**Searching crystals of three elements for a given minimum direct gap**

One at a time, 10 crystals of three elements are calculated with PBEsol in SIESTA 5.4.2 until one has a minimum direct gap of 1.892 eV, within 0.050 eV. Geometries come from an earlier relaxation with PBE+D3(BJ). Below are the candidates and their already known mean atomic mass.

| candidate | structure | mean atomic mass (u) |
|---|---|---|
| Al4SeS3 | P3m1 | 35.38 |
| WSeS | P6_3mc | 98.29 |
| Sn4SeS7 | P3m1 | 64.85 |
| ZnSnO2 | P4mm | 54.02 |
| YTaCl8 | P2 | 55.35 |
| WMo2S6 | Cm | 63.12 |
| LaTaCl8 | P2 | 60.35 |
| ZrHfS4 | C2/m | 66.33 |
| ScTaCl8 | P2 | 50.95 |
| CdSnO2 | P4mm | 65.78 |

Among crystals of three elements, a higher mean atomic mass has mostly gone with a smaller minimum direct gap in earlier results. The search uses this as a guide, within crystals of three elements.

1. The search starts with WMo2S6, whose minimum direct gap comes out at 0.910 eV.
2. Too low. The next candidate should have a lower mean atomic mass, so Al4SeS3 (35.38 u) is tried. It gives 2.256 eV.
3. That is too high, so next comes a crystal with a higher mean atomic mass: ScTaCl8, at 50.95 u. It gives 1.990 eV.
4. Joining the last two points with a straight line gives a mean atomic mass near 56.69 u. YTaCl8, with 55.35 u, is nearest among the rest and gives 1.926 eV.

Having found the crystal that meets the target, the search stops after four runs.